At which biaxial strain in the (100) plane does the mean nearest-neighbour distance of Al2In4SbAs5 (Cm) reach 2.552 Å? A deviation of 0.002 Å is allowed. The runs use PET-OMAD-S in UPET. The settings at which a calculation may be performed are restricted to -2, -1, 0, +1 and +2 %.

A first calculation at +1 % gives 2.544 Å. So far the result was too low. It is known that stretching a crystal usually moves its atoms apart. That pointed to +2 % as the next setting. The run gave 2.552 Å. The value is close enough to the target. No further runs are needed.